# Which biaxial strain in its plane gives the target band gap for WMoSe2S2 (single layer)

Using FLEUR with PBEsol, I looked for the biaxial strain in its plane at which the band gap of WMoSe2S2 (single layer) came to 1.19 eV, allowing a deviation of 0.02 eV. The crystal structures had been relaxed with PBE before these calculations. The set of settings open to calculation was 0, +0.75, +1.5 and +2.25 %, and nothing else.

My first run was at +1.5 %. It gave 1.32 eV.

This was too high. With only one result I could not tell which way to move, so the second run was at +2.25 %, giving 1.18 eV. With that run inside the tolerance, the search was complete after two runs.